## Finding the strain along [001] under uniaxial stress that gives Sn3Te2Se (I4/mmm) the wanted volume per atom

The aim was to find the strain along [001] under uniaxial stress at which Sn3Te2Se (I4/mmm) has a volume per atom of 29.688 Å³, to within 0.020 Å³, using PBEsol calculations in VASP 6.6.1. Calculations are available only at 0, +0.5, +1 and +1.5 %, so the answer is limited to these settings.

The search began at 0 %, where the value is 29.548 Å³.

So far the result is too low. Because stretching a crystal usually gives it more volume, the search continued with +0.5 % and obtained 29.679 Å³.

This is within the tolerance, which ends the search after two runs.